The search looks for the pressure that brings the lattice parameter a of InB3As2N2 (R3m) to 3.221 Å within 0.005 Å, using r2SCAN calculations in VASP. Calculations can be run at 0, 4, 8, 12 and 16 GPa and at no other settings.

At 0 GPa, the first calculation gives 3.280 Å. So far the value is too high. Given that pressure usually shortens the lattice parameters, 4 GPa is run next and produces 3.248 Å. Drawing a straight line through the last two runs puts the target at about 7.4 GPa. The run at 8 GPa, nearest to it, gives 3.220 Å. The result lies within the tolerance of the target, and the search stops after three runs.